Our task is to find, among 10 crystals that contain boron, a crystal whose band gap equals 2.7 eV within 0.1 eV. Calculations with PW91 in GPAW are carried out for one candidate at a time. The structures on which these results rest had been relaxed with PBE beforehand.

The mean atomic mass of each candidate is already known and is listed below.

| candidate | structure | mean atomic mass (u) |
|---|---|---|
| InBSbAs | Pmm2 | 80.6 |
| CrMoB8 | C2/m | 23.4 |
| BN | wurtzite | 12.4 |
| Al3GaB2P6 | Pm | 29.8 |
| Ga2BSbAs2 | Cm | 70.3 |
| Al5In2BN8 | P3m1 | 30.5 |
| LaPt2B | P6_222 | 135.0 |
| AlInB2N4 | P3m1 | 27.4 |
| B6As | R-3m | 20.0 |
| B6PN5 | Cm | 13.8 |

For crystals that contain boron, earlier results indicate that the band gap is mostly smaller where the mean atomic mass is higher. The choice of candidate is guided accordingly. The search starts at InBSbAs, whose calculated band gap is 0.0 eV. As the result is too low, we proceed to B6As, whose mean atomic mass of 20.0 u is lower. The calculation gives 2.7 eV. This crystal is therefore the one sought, and the search ends here.